Using PBE in VASP, I looked for the biaxial strain in the (010) plane that brings the volume per atom of Si2Ge2SnC (Imm2) to 19.6 Å³, to within 0.1 Å³. I should say that runs are possible at -2.4, -1.2, 0, +1.2 and +2.4 % and at nothing in between.

At +2.4 %, the first calculation gave 20.3 Å³.
Up to now the value is too high. It is known that stretching a crystal usually gives it more volume. Following that, the search moves on to +1.2 %, where the result is 20.0 Å³.
Going by a straight line through the last two points, the target should be reached near -0.4 %. The nearest available setting, 0 %, gave 19.6 Å³.
That meets the target within the tolerance, so there was no need to go further. In all, the search used three runs.